For 13 films with (11-20) faces that contain chlorine, the question is which one has an ionisation energy of 4.4 eV within 0.1 eV. Runs use PBEsol with VASP, one crystal at a time.

Earlier calculations provide the mean nearest-neighbour distance for all candidates, as shown here.

<table>
<tr><th>candidate</th><th>crystal structure</th><th>film</th><th>mean nearest-neighbour distance (Å)</th></tr>
<tr><td>Cd2AsCl(11-20)</td><td>P3m1</td><td>8.8 Å</td><td>2.5537</td></tr>
<tr><td>Ba2TlPCl2(11-20)</td><td>P-6m2</td><td>8.9 Å</td><td>2.9870</td></tr>
<tr><td>Mg2PCl(11-20)</td><td>P-6m2</td><td>13.4 Å</td><td>2.5396</td></tr>
<tr><td>Cd2PCl(11-20)</td><td>P3m1</td><td>8.6 Å</td><td>2.4898</td></tr>
<tr><td>MgCdAsCl(11-20)</td><td>P3m1</td><td>4.4 Å</td><td>2.4669</td></tr>
<tr><td>Ba2PCl(11-20)</td><td>R-3m</td><td>9.2 Å</td><td>3.0304</td></tr>
<tr><td>Mg2AsCl(11-20)</td><td>R3m</td><td>6.5 Å</td><td>2.5335</td></tr>
<tr><td>Ca2SbCl(11-20)</td><td>P3m1</td><td>9.2 Å</td><td>2.8139</td></tr>
<tr><td>Ag2BrCl(11-20)</td><td>R-3m</td><td>3.9 Å</td><td>2.5132</td></tr>
<tr><td>K2BrCl(11-20)</td><td>R-3m</td><td>6.8 Å</td><td>3.1223</td></tr>
<tr><td>CsClO3(11-20)</td><td>R3m</td><td>6.3 Å</td><td>1.8117</td></tr>
<tr><td>LiAgCl2(11-20)</td><td>R3m</td><td>8.0 Å</td><td>2.3482</td></tr>
<tr><td>LiAg2BrCl2(11-20)</td><td>P3m1</td><td>7.7 Å</td><td>2.4354</td></tr>
</table>

In earlier results for films with (11-20) faces that contain chlorine, those whose mean nearest-neighbour distance is larger mostly have a lower ionisation energy. The selection follows this rule, restricted to films with (11-20) faces that contain chlorine.

First candidate: Ba2PCl(11-20), giving 3.0 eV. The result falls short of the target. Next is Cd2AsCl(11-20), whose mean nearest-neighbour distance is smaller at 2.5537 Å, and it gives 5.2 eV. Linear estimate: a mean nearest-neighbour distance of about 2.7270 Å. The nearest remaining candidate, Ca2SbCl(11-20) (2.8139 Å), gives 4.1 eV. No untried candidate has a mean nearest-neighbour distance between 2.5537 Å and 2.8139 Å, the interval indicated by the search rule and the results obtained. The search stopped after three runs. Closest value: 4.1 eV, for Ca2SbCl(11-20).